This entry looks for the biaxial strain in the (111) plane at which Ag (fcc) has an in-plane stress of 1.89 GPa, within 0.20 GPa. The runs use MACE-MPA-0 in MACE 0.3.16. Runs are available only at -1.5, -0.75, +0.75 and +1.5 %.

The first run, at +0.75 %, gives 1.03 GPa. The value so far is too low. It is known that more stretching needs more tensile stress. The next setting is therefore +1.5 %. It gives 1.92 GPa. The result meets the target within the tolerance. No further runs are needed.